The task is to find the biaxial strain in the (0001) plane that brings the density of KBiTe2 (R-3m) to 5.659 g/cm³, within 0.008 g/cm³. Calculations with r2SCAN in the unnamed plane-wave code answer it. We restrict the search to -0.8, 0, +0.8 and +1.6 %, since the setup allows runs at these settings only.

We begin with a run at +1.6 %, which gives 5.512 g/cm³. The current value is too low, and stretching a crystal usually lowers its density. The next run therefore uses +0.8 % and returns 5.560 g/cm³. A straight line through the last two runs reaches the target at about −0.85 %. The nearest available setting is −0.8 %, and it gives 5.663 g/cm³. The result matches 5.659 g/cm³ within the tolerance, and the search stops after three runs.